### Which biaxial strain in the (0001) plane gives Si13Ge (R3m) the wanted mean nearest-neighbour distance

This search looks for the biaxial strain in the (0001) plane at which the mean nearest-neighbour distance of Si13Ge (R3m) comes to 2.359 Å, within 0.002 Å, using PBE in VASP 6.6.1. Our setup supports runs at -2, -1, 0, +1 and +2 % only.

Starting at +1 %, the calculation gives 2.373 Å. The current result is too high, and stretching a crystal usually moves its atoms apart. The next run therefore uses −1 % and yields 2.359 Å. After two runs, the setting −1 % gives 2.359 Å and so meets the target.